## Screening crystals that contain phosphorus for a target maximum zone-centre phonon frequency without LO shift

Of 9 crystals that contain phosphorus, which reaches a maximum zone-centre phonon frequency without LO shift of 377.2 cm⁻¹ (tolerance 10.0 cm⁻¹)? Each candidate is calculated in turn with PET-OMAD-S in UPET. Candidates and their bulk modulus from prior calculations:

```
candidate	structure	bulk modulus (GPa)
Ga7As3P4	Cm	71.60
Al2In3P5	I-4m2	72.09
GaIn2Sb2P	I-4m2	50.09
TaNbP2	P4/mmm	188.51
HfMoPC	P3m1	211.75
Ta2WMoP4	Pmm2	213.29
Ag2SbPS4	C2/m	81.54
Ga2In4As3P3	P3m1	61.45
In2B2SbP3	Cmm2	78.99
```

Guide for the search: in crystals that contain phosphorus, earlier results pair a higher bulk modulus mostly with a higher maximum zone-centre phonon frequency without LO shift. For Ag2SbPS4, calculated first, the result is 298.4 cm⁻¹. A higher bulk modulus should raise the result. Candidate TaNbP2 (188.51 GPa) gives 371.4 cm⁻¹. That matches the target within tolerance. The search ends with this crystal.